I searched 11 crystals of space group P3m1 for a maximum zone-centre phonon frequency without LO shift of 164.8 cm⁻¹, allowing 20.0 cm⁻¹ either way, calculating one candidate at a time with PBE in VASP 6.6.1.

The table below lists the bulk modulus of each candidate, taken from earlier calculations.

```json
[
  {"candidate": "GaBPN", "bulk modulus (GPa)": 155.1},
  {"candidate": "HgSnAsN", "bulk modulus (GPa)": 55.5},
  {"candidate": "Zn4Te3Se", "bulk modulus (GPa)": 45.9},
  {"candidate": "Mg2Hg2SeS3", "bulk modulus (GPa)": 50.1},
  {"candidate": "ZnCd2HgSe4", "bulk modulus (GPa)": 46.0},
  {"candidate": "MgZn2CdS4", "bulk modulus (GPa)": 61.0},
  {"candidate": "Si2GeSnC2", "bulk modulus (GPa)": 105.5},
  {"candidate": "AlGa2Sb2As", "bulk modulus (GPa)": 50.2},
  {"candidate": "AlIn5P6", "bulk modulus (GPa)": 62.9},
  {"candidate": "ZnCd3Te4", "bulk modulus (GPa)": 36.6},
  {"candidate": "Cd3TeSeS", "bulk modulus (GPa)": 42.7}
]
```

The choice of candidates follows earlier results for crystals of space group P3m1: there, those whose bulk modulus is higher mostly have a maximum zone-centre phonon frequency without LO shift that is higher as well.

I calculated AlGa2Sb2As first. The result was 341.8 cm⁻¹.

Too high. I picked Cd3TeSeS next, with a lower bulk modulus of 42.7 GPa, and obtained 251.3 cm⁻¹.

To bring the value down, I turned to a crystal with a lower bulk modulus. That was ZnCd3Te4, at 36.6 GPa, which gave 173.3 cm⁻¹.

This crystal is the one I was looking for, so the search ends here.